We searched for the biaxial strain in the (100) plane at which AuSi2N3 (Cmc2_1) had a volume per atom of 11.562 Å³, allowing a deviation of 0.030 Å³. All runs used PBEsol in GPAW 26.7.0. We could only run calculations at -1.2, 0, +1.2 and +2.4 %, so we limited the search to these settings.

We started at 0 % and got 11.181 Å³. At this point the value was too low. We knew that stretching a crystal usually gives it more volume, so we chose +1.2 % as the next setting, on the side that this pointed to. It gave 11.366 Å³. From the last two points, a straight line gave about +2.5 % for the target. The nearest available setting was +2.4 %. It gave 11.549 Å³. The value lay within the tolerance, and the search was complete after three runs.